Here the question is which of 13 films that contain tin gives a surface energy of 0.81 J/m². A deviation of 0.03 J/m² is allowed. The surface energy is calculated candidate by candidate, using PBEsol in VASP 6.6.1.

The table below shows the mean nearest-neighbour distance for each candidate. These values come from earlier calculations.

| candidate | crystal structure | film | mean nearest-neighbour distance (Å) |
|---|---|---|---|
| Si2GeSnC2(11-20) | P3m1 | 3.5 Å | 1.922 |
| PdSn4(001) | Ccce | 9.6 Å | 2.691 |
| ZnSnO3(001) | C2/m | 11.8 Å | 1.949 |
| Cu2AgSn(100) | Pmn2_1 | 8.9 Å | 2.651 |
| BaSn3(0001) | P6_3/mmc | 10.8 Å | 3.142 |
| SnPbTeSe(100) | P4/nmm | 6.6 Å | 2.804 |
| SnPbSeS(11-20) | R3m | 8.4 Å | 2.695 |
| SnSiO4(010) | P2_1/c | 4.6 Å | 1.767 |
| CuSnO2(100) | P4/nmm | 5.7 Å | 2.024 |
| Ge4SnC(11-20) | P3m1 | 7.7 Å | 2.257 |
| HfSnO4(010) | P2_1/m | 3.4 Å | 1.980 |
| Cu2AuSn(001) | Cmcm | 6.6 Å | 2.678 |
| CdSnSe2(110) | P4/mmm | 11.6 Å | 2.773 |

For films that contain tin, earlier results link two properties. When the mean nearest-neighbour distance is larger, the surface energy is mostly lower. The search follows this trend.

The search begins with SnPbSeS(11-20). The surface energy is 0.30 J/m². The value is too low. The next crystal, Si2GeSnC2(11-20), has a smaller mean nearest-neighbour distance: 1.922 Å. It gives 0.82 J/m². This is the crystal we were looking for.